**Looking for the right band gap among crystals of space group I-42m that contain selenium**

We have 9 crystals of space group I-42m that contain selenium and want the one with a band gap of 0.9 eV, allowing 0.1 eV. The band gap is calculated with PBE in VASP for one candidate at a time.

The table below lists the volume per atom for each candidate, taken from earlier calculations.

```
candidate  volume per atom (Å³)
PtWSe4                    30.15
Mg3CdSe4                  27.53
ZnBe3Se4                  18.82
Cd4Se3S                   28.91
MgCd3Se4                  29.08
Zn4Se3S                   22.69
Zn4SeS3                   20.97
CdHg3Se4                  30.63
Cd3HgSe4                  30.17
```

Earlier results for crystals of space group I-42m that contain selenium show that those with a larger volume per atom mostly have a smaller band gap. We use this to guide the choice.

We start with Cd3HgSe4. Its band gap is 0.1 eV. Too low. Next is Mg3CdSe4, whose volume per atom is smaller, at 27.53 Å³. Its result is 2.0 eV. The last two results, joined by a straight line, point to a volume per atom of about 29.06 Å³. Among those left, MgCd3Se4 is closest at 29.08 Å³. It gives 1.0 eV. That is close enough to the target of 0.9 eV, so the search ends with this crystal after three runs.